We are looking among 10 crystals with the wurtzite structure for one with a minimum direct gap of 3.07 eV, give or take 0.30 eV. Each candidate is calculated separately with GLLB-SC in GPAW 26.7.0. The crystal structures were relaxed beforehand with PBEsol, a different method from the one used here.

Listed below is the known mean atomic mass for each of the candidates.

| candidate | mean atomic mass (u) |
|---|---|
| LiI | 66.9 |
| InP | 72.9 |
| BN | 12.4 |
| AgH | 54.4 |
| MgO | 20.2 |
| AlN | 20.5 |
| LiF | 13.0 |
| GaP | 50.3 |
| BeS | 20.5 |
| GaN | 41.9 |

The choice follows a trend seen for crystals with the wurtzite structure. Earlier results show that a higher mean atomic mass mostly comes with a smaller minimum direct gap.

The first candidate is BeS, and its minimum direct gap comes out as 7.05 eV. Since that is too high, we choose GaN, with a higher mean atomic mass of 41.9 u, and obtain 3.21 eV. That is close enough to 3.07 eV. This crystal is the answer, and the search took two runs.